For NbWMo2Se3S5 (single layer), the biaxial strain in its plane is sought at which the film height equals 3.48 Å to within 0.01 Å. Each run uses PBE in GPAW. Calculations are available only at -2, -1, 0, +1 and +2 %.

The first run, at -1 %, gives 3.50 Å. This exceeds the target. A second run at -2 % is needed to find the direction, and it gives 3.53 Å. A linear estimate from the last two runs places the target near -0.3 %. The closest setting that can be run is 0 %, and it gives 3.47 Å. With this result inside the tolerance, the search is complete after three runs.